**Locating a wanted bulk modulus among crystals that contain barium**

Which of the 12 crystals that contain barium reaches a bulk modulus of 178 GPa, within 5 GPa, follows from calculations with PBEsol in VASP, run for one candidate at a time.

Each candidate already has a calculated formation energy from earlier work, listed here:

```
candidate,formation energy (eV/atom)
BaSr3Li4P4 (C2/m),-0.984
BaMg3O4 (Pm-3m),-2.150
Ba2TiNbO6 (Fm-3m),-3.120
BaSrHfSnO6 (P4_2/mmc),-2.909
Ba2CoWO6 (Fm-3m),-2.419
Ba2TaSnO6 (Fm-3m),-2.635
BaTaNO2 (P4/mmm),-2.421
BaSr2O3 (Cmcm),-2.697
Ba2AlSbO6 (Fm-3m),-2.610
Ba2SrF6 (P-3m1),-3.890
Ba2Ca2BiSbS (I4mm),-1.377
BaSrCd4As4 (C2/m),-0.624
```

Earlier results for crystals that contain barium show that those with a higher formation energy mostly have a lower bulk modulus. This guides the choice of candidates.

The first result, for BaSr3Li4P4, is 46 GPa. Since the value lies below the target, the search picks Ba2TiNbO6, whose formation energy of −3.120 eV/atom is lower. It gives 179 GPa. This crystal meets the target of 178 GPa, so no further candidate follows.